So here's the problem: of 13 sheets that contain sulfur, which one has an interlayer binding energy of 0.343 J/m², to within 0.010 J/m²? We'll compute the interlayer binding energy one candidate at a time, with MACE-MPA-0+D3(BJ) in MACE 0.3.16. The table below lists the layer spacing for every candidate, taken from earlier calculations.

| candidate | form | layer spacing (Å) |
|---|---|---|
| ZrS2 | turned 180°, S over a deeper S | 5.861 |
| SiSnCS | turned 180°, Sn over S | 8.360 |
| WSeS | turned 180°, S over a hollow | 6.294 |
| MoTeS | turned 180°, S over a hollow | 6.491 |
| WS2 | parallel, S over S | 6.632 |
| MoS2 | turned 180°, S over Mo | 6.134 |
| SnS2 | parallel, S over a deeper S | 5.556 |
| InS | parallel, S over a hollow | 8.274 |
| Ga2SeS | turned 180°, S over Ga | 8.079 |
| GaInS2 | parallel, S over S | 8.485 |
| WTeS | turned 180°, S over a hollow | 6.429 |
| GaInSeS | parallel, Se over S | 8.625 |
| BiSbTe2S | parallel, Te over Te | 10.756 |

Earlier results for sheets that contain sulfur show that those with a larger layer spacing mostly have a lower interlayer binding energy. That gives us a way to choose the next candidate.

1. Let's begin with ZrS2. Its interlayer binding energy is 0.390 J/m².
2. The value is above the target, so we move to WSeS, with its larger layer spacing of 6.294 Å. It gives 0.546 J/m².
3. The rule of thumb doesn't hold for WSeS: the result got further from the target, so other things matter besides the layer spacing. Since that's too high, we look for a larger layer spacing. For Ga2SeS the layer spacing is 8.079 Å, and the result is 0.298 J/m².
4. Since that's too low, we look for a smaller layer spacing. For WS2 the layer spacing is 6.632 Å, and the result is 0.336 J/m².

Since the result is within the tolerance of the target value, this is the crystal we wanted.